Biaxial strain in its plane as a control on the mean nearest-neighbour distance of Ge2BiSbS5 (single layer)

We ask at which biaxial strain in its plane the mean nearest-neighbour distance of Ge2BiSbS5 (single layer) reaches 2.739 Å, within 0.002 Å, and answer with PBE calculations in the unnamed plane-wave code. Runs are available at 0, +0.75, +1.5 and +2.25 % and at no other setting, so the answer must be one of these.

Our first setting is 0 %. It gives 2.718 Å. The value so far is too low. Since stretching a crystal usually moves its atoms apart, we move to +1.5 %, which gives 2.734 Å.

We fit a straight line to the last two runs and read off about +1.97 %. The run at +2.25 %, nearest to that, gives 2.742 Å. Settings +1.5 % and +2.25 % are neighbours, and their results bracket 2.739 Å. Neither result is close enough. We report +2.25 % as the closest, at 2.742 Å, and a linear interpolation puts the target near +1.97 %.